# Finding the pressure that gives TaNb2N3 (P-3m1) a wanted volume per atom

The question is which pressure gives TaNb2N3 (P-3m1) a volume per atom of 10.482 Å³, allowing a deviation of 0.020 Å³. I answer it with VASP, at the r2SCAN level. I can only run calculations at the following settings: 0, 2.5, 5, 7.5 and 10 GPa.

The run at 0 GPa comes first and gives 10.728 Å³. The value so far is too high. Since pressure lowers the volume per atom, I move to 5 GPa, which gives 10.570 Å³.

Drawing a straight line through the two latest results, I expect the target at roughly 7.8 GPa. The nearest setting I can use is 7.5 GPa. It gives 10.496 Å³. The result falls inside the tolerance, and I stop the search at this point.